Task: find the biaxial strain in the (001) plane that gives ThO2 (fluorite) a minimum optical phonon frequency of 268.19 cm⁻¹, within 2.00 cm⁻¹. The answer comes from PBEsol calculations done in the unnamed plane-wave code. A run can be set up at -2, -1, 0, +1 and +2 %, but not at any other setting.

A first run at 0 % gives 280.54 cm⁻¹. The result is too high, but a single run does not show the direction. The next run, at +2 %, gives 255.63 cm⁻¹. A linear estimate from the last two runs points to about +1.0 %. The closest setting on offer is +1 %. It gives 268.65 cm⁻¹. This is within the tolerance, and the search ends after three runs.